Our target is a minimum direct gap of 0.898 eV for ZnPbSeS (P3m1), with a tolerance of 0.005 eV. The setting we vary is the pressure, and each run uses PBE in GPAW. The available settings are 0, 2, 4 and 6 GPa. Calculations at any other setting cannot be requested.

We start at 2 GPa and obtain 0.963 eV. The result lies above the target. A second run at 0 GPa is needed to find the direction, and it gives 0.992 eV. The linear estimate from the last two runs is about 6.5 GPa, so the next run is at 6 GPa, the nearest available setting. It gives 0.895 eV. This meets the target within the tolerance, and the search is complete after three runs.